Suppose we need WMoO6 (P4mm) with a mean nearest-neighbour distance of 1.799 Å, within 0.001 Å. Which strain along [110] under uniaxial stress achieves this? Calculations with r2SCAN in VASP will tell. Calculations are available only at the following settings: -2.4, -1.6, -0.8 and 0 %.

A first calculation at 0 % returns 1.811 Å. Physics tells us that stretching a crystal usually moves its atoms apart. With the current value too high, the search moves to -0.8 %, which gives 1.807 Å.

Fitting a straight line to the last two results puts the target at roughly -2.40 %. Running at -2.4 %, the nearest setting, gives 1.797 Å. The results at -2.4 % and -0.8 % bracket the target. At -1.6 %, in between, we obtain 1.802 Å. The settings -2.4 % and -1.6 % are neighbours, and the target of 1.799 Å lies between their results, yet neither result is close enough. The nearer one is -2.4 %, with 1.797 Å. A straight line between the two results reaches the target at about -2.08 %.